**Finding the biaxial strain in the plane normal to [001] that gives AgInTe2 (chalcopyrite) the shortest interatomic distance we want**

You wanted to know at which biaxial strain in the plane normal to [001] AgInTe2 (chalcopyrite) has a shortest interatomic distance of 2.752 Å, to within 0.002 Å. I ran PBEsol in the unnamed plane-wave code at several settings to find out. Runs are possible at -3.82, -2.8, -1.49, 0, +0.84 and +2.41 % and at no setting in between.

I started at 0 %, which gave 2.746 Å. With the current value too low, and given that stretching a crystal usually moves its atoms apart, the sensible next step was +0.84 %. It produced 2.753 Å. This lands close enough to the target of 2.752 Å, and the search ended after two runs.